Which of the crystals that contain platinum has the Young's modulus I need

I looked for a crystal among 12 crystals that contain platinum with a Young's modulus of 274.68 GPa, give or take 5.00 GPa. Each candidate was calculated in turn with MACE-MPA-0 in MACE 0.3.16.

For each candidate, the formation energy from earlier calculations is as follows.

```
candidate   structure  formation energy (eV/atom)
Co4PdPt2Ru       P2/m                      0.0649
MnCoPdPt         Pmm2                     -0.1582
PdPt3S4          Fmmm                     -0.4335
VNiPt            Pmmm                     -0.3892
AlPtRu           Cmcm                     -0.4834
NbAl2Pt         I-4m2                     -0.5859
MnFeNiPt       P4/mmm                     -0.1590
Cu6PtIr         P-6m2                      0.0104
Ni12PdPt2        C2/m                      0.0416
V6PdPt         P4/mmm                     -0.1857
Pt4SiGe3           Pm                     -0.5341
AlPtIrAs       Pmn2_1                     -0.5413
```

For crystals that contain platinum, earlier results point to a pattern: a higher formation energy usually comes with a higher Young's modulus. That is what I went by here. I started with V6PdPt, which gives 162.25 GPa. That is too low, so next is a crystal with a higher formation energy: Co4PdPt2Ru, with 0.0649 eV/atom. It gives 274.62 GPa. This crystal is the match, and the search is finished after two runs.